For ZrRu (CsCl type), the question was which pressure would bring the mean nearest-neighbour distance to 2.780 Å, within 0.002 Å. Runs with PBEsol in VASP 6.6.1 were made to settle it. The available settings were 0, 2, 4 and 8 GPa, and no calculations were made between or beyond them.

A first run was made at 0 GPa. It gave 2.799 Å. Given a value that was too high, and given that pressure usually brings the atoms closer together, the search moved to 2 GPa. The calculation returned 2.790 Å.

The linear estimate from the last two runs was about 4.2 GPa. The closest setting available was 4 GPa, and it gave 2.781 Å. With the result inside the tolerance around the target of 2.780 Å, the search finished after three runs.